Sheets that contain sulfur: selection of a candidate by effective hole mass

Among 9 sheets that contain sulfur, one with an effective hole mass within 0.02 mₑ of 0.36 mₑ is sought. Calculations are performed with PBE+D3(BJ) in VASP 6.6.1 for a single candidate at a time. The table below lists the band gap of the candidates, taken from earlier calculations.

```
candidate            form  band gap (eV)
AlInS3           3 layers            1.0
ZrHf2Ti2S10  single layer            0.6
ZnGa2S4      single layer            1.3
MgAl2S4          2 layers            2.1
Sn5SeS9      single layer            1.1
ZrSn2S6          2 layers            0.9
PtSnSeS3         2 layers            1.0
ZrHfS4       single layer            1.1
Sn5Se7S3         2 layers            0.7
```

In earlier results for sheets that contain sulfur, the crystals with a larger band gap mostly also have a larger effective hole mass. The search makes use of this.

1. For PtSnSeS3, the first candidate, the effective hole mass comes out as 0.77 mₑ.
2. The value is above the target. A smaller band gap is therefore sought, and ZrHf2Ti2S10 (0.6 eV) is calculated next, giving 0.21 mₑ.
3. The last two results, joined by a straight line, point to a band gap of about 0.7 eV. Calculation for the nearest remaining candidate, Sn5Se7S3 with 0.7 eV, returns 0.33 mₑ.
4. The value is below the target. A larger band gap is therefore sought, and ZrSn2S6 (0.9 eV) is calculated next, giving 0.35 mₑ.

The search among the crystals is therefore complete, with this crystal meeting the target of 0.36 mₑ.